A target mean nearest-neighbour distance among crystals that contain nickel

A mean nearest-neighbour distance of 2.361 Å, within 0.010 Å, is sought among 11 crystals that contain nickel. Candidates are calculated one after another with LDA in SIESTA 5.4.2.

The mean atomic mass of each candidate is already known. It is listed below.

| candidate | mean atomic mass (u) |
|---|---|
| Mg2Ni (antifluorite) | 36 |
| NiO (P4_2/mmc) | 37 |
| Ni2Pt2SiGe3 (Pm) | 94 |
| NiAu2Sn (P4/mmm) | 143 |
| AlNiAgPt (Pmmm) | 97 |
| In2Ni3Ag3Sb2 (Pmm2) | 97 |
| NiSbS (P2_13) | 71 |
| Ni3PdSn4 (Pm) | 95 |
| ScNiAs (half-Heusler) | 60 |
| Ni3CuSn2 (P6/mmm) | 80 |
| NiPdIr2Si4 (Pm) | 83 |

Earlier results for crystals that contain nickel suggest a rule. A higher mean atomic mass mostly comes with a larger mean nearest-neighbour distance. Candidates were chosen with this in mind.

First, Ni2Pt2SiGe3 is tried. It gives a mean nearest-neighbour distance of 2.379 Å.

The value is too high. The search moves to a lower mean atomic mass. NiPdIr2Si4, with 83 u, gives 2.359 Å.

The crystal meets the condition. The search took two runs.